# Finding a wanted mean nearest-neighbour distance among crystals of space group P3m1 that contain selenium

Which of 13 crystals of space group P3m1 that contain selenium has a mean nearest-neighbour distance of 2.537 Å, within 0.009 Å? Each candidate is calculated in turn. The calculations use LDA in SIESTA.

Each candidate's mean atomic mass is given in the following table.

| candidate | mean atomic mass (u) |
|---|---|
| InCuSe2 | 84.1 |
| Cd4Te2SeS | 102.0 |
| Zn4Te2SeS | 78.5 |
| Hg4Te2SeS | 146.1 |
| TiSn2SeS5 | 58.3 |
| YMoSe3 | 84.4 |
| TaWSeS3 | 90.0 |
| W2Se3S | 106.1 |
| Mo2Te2SeS | 93.0 |
| NbWTe2Se2 | 115.0 |
| Cd2HgSe3 | 110.4 |
| BeCd2Se3 | 78.5 |
| Cd4Sn2Te3Se3 | 108.9 |

Among crystals of space group P3m1 that contain selenium, a higher mean atomic mass mostly goes with a larger mean nearest-neighbour distance. Earlier results show this. The choice of candidate follows from it. The search starts with Cd2HgSe3. The result is 2.600 Å. Too high. The next pick is Mo2Te2SeS, whose mean atomic mass is lower, at 93.0 u. The result is 2.555 Å. A straight line through the last two results puts the target at a mean atomic mass of about 86.0 u. Of the remaining candidates, YMoSe3 comes nearest, at 84.4 u. It gives 2.541 Å. The match is found. The search ends here, after three runs.